With LDA in VASP 6.6.1, 10 crystals of space group P-43m are calculated one at a time until a minimum direct gap within 0.100 eV of 0.442 eV is found. The volume per atom of each candidate is known from earlier calculations and is listed below.

```json
[
  {"candidate": "AlIn3P4", "volume per atom (Å³)": 23.507},
  {"candidate": "Mg4Te3Se", "volume per atom (Å³)": 30.591},
  {"candidate": "GaAl3N4", "volume per atom (Å³)": 10.489},
  {"candidate": "Mg3Zn3P4", "volume per atom (Å³)": 18.707},
  {"candidate": "Ga3InN4", "volume per atom (Å³)": 12.021},
  {"candidate": "Ca4SiIBr3", "volume per atom (Å³)": 35.093},
  {"candidate": "Na2Zn3Te4", "volume per atom (Å³)": 28.398},
  {"candidate": "ScAl3N4", "volume per atom (Å³)": 11.160},
  {"candidate": "Si3SnC4", "volume per atom (Å³)": 11.401},
  {"candidate": "Cd4Te3Se", "volume per atom (Å³)": 31.611}
]
```

Earlier results for crystals of space group P-43m show that those with a larger volume per atom mostly have a smaller minimum direct gap. This guides the choice of candidates.

1. Candidate 1: Mg3Zn3P4. Result: 0.726 eV.
2. Too high. Moving to a larger volume per atom, the search takes AlIn3P4, whose volume per atom is 23.507 Å³, and obtains 1.233 eV.
3. Deviation from the rule for AlIn3P4: result further from target. The volume per atom is not all that counts. Search continued. Since the value lies above the target, Mg4Te3Se is chosen for its larger volume per atom of 30.591 Å³. Its result is 2.050 eV.
4. The outcome for Mg4Te3Se runs counter to the expected tendency. Clearly more than the volume per atom matters here. The search is continued. Since the value lies above the target, Ca4SiIBr3 is chosen for its larger volume per atom of 35.093 Å³. Its result is 0.381 eV.

This is the crystal that was sought, and the search ends.